We look for the strain along [1-100] under uniaxial stress at which ZrMoN2 (P-3m1) has a uniaxial stress of 4.744 GPa, within 0.500 GPa, and run MACE-MPA-0 calculations in MACE 0.3.16 to find it. Only -2, -1, +1 and +2 % are available as settings for the runs.

We start at −2 % and get −5.533 GPa. With the value too low, we turn to +1 %, because more stretching needs more tensile stress. This run gives 2.378 GPa. Fitting a straight line to the last two runs puts the target near +1.9 %. We take +2 %, the closest setting, which yields 4.561 GPa. That is close enough to the target of 4.744 GPa, and the search ends.